Here it is shown how the pressure can be found at which the volume per atom of Cs2CdSnBr5Cl (Amm2) equals 31.9 Å³ to within 0.3 Å³. Each run is a calculation with PBEsol in GPAW. Calculations can be run only at the following settings: 0, 2, 4 and 6 GPa.

To begin with, a calculation is made at 0 GPa. It gives 34.8 Å³. So far the result is too high. It is known that pressure lowers the volume per atom. Accordingly, 2 GPa is tried next, and 32.6 Å³ is obtained. The direction of the last step was correct, but a larger change is needed. The calculation is therefore repeated at 4 GPa, and 31.0 Å³ is found. The search ends here without success. Between 2 GPa and 4 GPa there is no further setting, and the target of 31.9 Å³ is passed somewhere between their results, yet both lie outside the tolerance. 2 GPa gives the nearest value, 32.6 Å³. Interpolating linearly, about 2.9 GPa would be needed.